Among 10 crystals of four elements, we look for one with a mean nearest-neighbour distance of 1.8696 Å, within 0.0200 Å. The mean nearest-neighbour distance is calculated with rigid-ion Morse using LAMMPS 22 Jul 2025, for one candidate after another. The mean atomic mass is already known for every candidate and is listed in the table below.

| candidate | mean atomic mass (u) |
|---|---|
| Ba4ZrTi3O12 (Im-3m) | 48.81 |
| Ba3Sr5Ti8O24 (P4/mmm) | 40.43 |
| Cr3FeCo2O8 (R-3m) | 32.69 |
| CaMgSi2O6 (C2/c) | 21.65 |
| Sr2ZrSnO6 (P4/m) | 48.12 |
| Mg3NiSi2O8 (Pmc2_1) | 22.55 |
| Ba3Zr2SnO9 (Cmmm) | 57.14 |
| Ca2TiSnO6 (P4/mmm) | 34.27 |
| Ba2TiSnO6 (P4/mmm) | 53.72 |
| SrCaSn2O6 (Fm-3m) | 46.11 |

The choice is guided by earlier results for crystals of four elements. In these, a higher mean atomic mass mostly comes with a larger mean nearest-neighbour distance.

We begin with Ca2TiSnO6. Its mean nearest-neighbour distance comes out as 2.0975 Å. This is too high, so a crystal with a lower mean atomic mass comes next: CaMgSi2O6, with 21.65 u. It gives 1.7108 Å. That is too low, so the next candidate should have a higher mean atomic mass: Cr3FeCo2O8, at 32.69 u. It gives 1.9797 Å. This is above the target. A lower mean atomic mass should help. Mg3NiSi2O8 has a mean atomic mass of 22.55 u, and its result is 1.7351 Å. After four runs, it is worth taking stock. The rule behind the search, together with the values computed so far, places the wanted mean atomic mass between 22.55 u and 32.69 u. None of the candidates left to try has a value in that interval, so the search stops at this point. Of the crystals computed, Cr3FeCo2O8 came closest, at 1.9797 Å.